### Searching among crystals that contain barium for a target formation energy

The question here is which of 15 crystals that contain barium has a formation energy of -1.63 eV/atom, within 0.10 eV/atom. The formation energy is calculated for one candidate at a time with LDA in Quantum ESPRESSO 7.5. For all candidates, the known mean atomic mass is given in the following table.

| candidate | structure | mean atomic mass (u) |
|---|---|---|
| Ba2LaAl3O9 | P-3m1 | 42.6 |
| BaZr2PbO6 | Cmmm | 62.3 |
| Ba2SrTi3O9 | P-3m1 | 43.3 |
| BaCaPt3O8 | R3m | 68.5 |
| BaZr2PbO6 | Pm | 62.3 |
| Ba2CaZr4PbO12 | I4/mmm | 53.9 |
| Ba2TaBiO6 | Fm-3m | 76.1 |
| Ba2Ca2Hf3TiO12 | P-4 | 56.5 |
| BaZr2PbO6 | Amm2 | 62.3 |
| Ba2TiSnO6 | P4/mmm | 53.7 |
| BaAl2AuGe | I4mm | 92.2 |
| BaZrGe2 | Pmn2_1 | 93.5 |
| BaSi2 | CdI2 type | 64.5 |
| BaHf2PbO6 | P4/mmm | 79.8 |
| BaPb3Se4 | Pm-3m | 134.4 |

Within crystals that contain barium, earlier results show that the formation energy is mostly higher where the mean atomic mass is higher. This tendency guides the selection. First, Ba2LaAl3O9 is calculated, giving a formation energy of -3.18 eV/atom. With the value too low, BaCaPt3O8 follows, having a higher mean atomic mass of 68.5 u. It gives -1.62 eV/atom. This crystal is therefore the one that was sought.